### Selection of a crystal with a target net spin moment per atom from crystals of the WC type

Calculations with PBE in GPAW 26.7.0 were performed for one candidate at a time, in order to identify among 8 crystals of the WC type one whose net spin moment per atom is 1.59 μB, within 0.04 μB. Prior to these calculations, the structures were relaxed with PBEsol.

The following table gives the density of states near the Fermi level of the candidates, taken from earlier calculations.

| candidate | DOS within 0.2 eV of the Fermi level (states/eV per atom) |
|---|---|
| VC | 0.91 |
| CoAg | 1.03 |
| FePt | 0.76 |
| FePd | 0.88 |
| HfV | 1.38 |
| CoRh | 1.20 |
| FeCu | 0.78 |
| FeNi | 0.91 |

For crystals of the WC type, earlier results indicate that the net spin moment per atom is mostly smaller where the density of states near the Fermi level is higher. This was taken into account when the candidates were chosen. The first candidate is FeNi, whose net spin moment per atom was calculated as 1.53 μB. A crystal with a lower density of states near the Fermi level was needed after this low value, and FeCu, at 0.78 states/eV per atom, was calculated, giving 1.16 μB. The calculation for FeCu contradicted the rule of thumb by moving away from the target. Other factors besides the density of states near the Fermi level are therefore involved, and the search was continued. As the value fell short of the target, FePt, whose density of states near the Fermi level is lower at 0.76 states/eV per atom, was calculated next and gave 1.56 μB. Since the result corresponds to the target of 1.59 μB, this crystal was taken as the one sought.